Which of 14 crystals that contain vanadium has a formation energy of -0.6651 eV/atom, within 0.0600 eV/atom? The formation energy is calculated for one candidate at a time with SCAN in VASP. Earlier calculations give the volume per atom for every candidate, as the following table shows.

```
candidate            volume per atom (Å³)
TaVO5 (Pmn2_1)                      12.88
VMoSi2 (Pmmm)                       13.45
NbV (CsCl type)                     15.51
V4CN3 (Pm-3m)                        8.68
VB2 (P6/mmm)                         7.72
V2W2Si5Ge3 (Pm)                     13.54
NbVC (P3m1)                         12.42
NbVSi (P3m1)                        15.85
TaVSi2 (Pmmm)                       14.13
VIr3 (Cu3Au type)                   13.28
TiV3N4 (Pm-3m)                       8.79
V2AlC (R3m)                         11.78
Ta5VN6 (P-6)                        10.96
V2Co (antifluorite)                 13.79
```

In earlier results for crystals that contain vanadium, those with a larger volume per atom mostly also had a higher formation energy. This trend is used to decide which candidate to try next.

The first run is for NbV and gives 0.0498 eV/atom.

The value is too high, so the search turns to a smaller volume per atom: VIr3, at 13.28 Å³, gives -0.6512 eV/atom.

The deviation is within the tolerance. The crystal sought has therefore been found after two runs.